We seek the strain along [001] under uniaxial stress at which ZnCdSeS (Pmm2) has a volume per atom of 23.952 Å³. A deviation of 0.007 Å³ is accepted. The volume per atom is calculated with PET-MAD-S 1.6, using UPET. Only the settings -1.6, -0.8, 0, +0.8 and +1.6 % can be computed. Values between them are not available.

The first setting is 0 %. It gives 23.910 Å³. The current value is too low. We recall that stretching a crystal usually gives it more volume. This points to +0.8 % as the next setting, and the calculation gives 23.951 Å³. This lies within the tolerance of the target, so the search ends.